For YNi2Si2 (I4/mmm), the strain along [100] under uniaxial stress giving a volume per atom of 15.00 Å³ within 0.01 Å³ is sought by calculation (PET-OMat-S, UPET). Available settings for the runs: -0.8, 0, +0.8 and +1.6 %. No other values can be run.

Starting at 0 %, the result is 14.94 Å³. With the value too low, +1.6 % is taken next, since stretching a crystal usually gives it more volume. Obtained: 15.06 Å³. The last two runs, joined by a straight line, put the target near +0.80 %. At +0.8 %, the nearest setting, the result is 15.00 Å³. That meets the target 15.00 Å³ within tolerance. Search stopped after three runs.